# Mo2Se3S (P3m1): biaxial strain in the (0001) plane required for a target band gap

The question is at which biaxial strain in the (0001) plane the band gap of Mo2Se3S (P3m1) reaches 0.743 eV, within 0.050 eV. Calculations with GLLB-SC in GPAW 26.7.0 answer it. Structural relaxation had been carried out separately, with r2SCAN+D3(BJ). Runs could be performed at -3, -1.5, 0, +1.5 and +3 % and at no other settings.

At -1.5 %, the first run yields 1.334 eV. The value is too high, but one run cannot show the direction. A second run at 0 % gives 1.132 eV. A linear estimate from the last two runs puts the target near +2.9 %. The closest setting available is +3 %, which gives 0.449 eV. A straight line through the last two runs reaches the target at about +1.7 %. The nearest available setting, +1.5 %, gives 0.769 eV. The result meets the target of 0.743 eV within the tolerance, so the search stops here.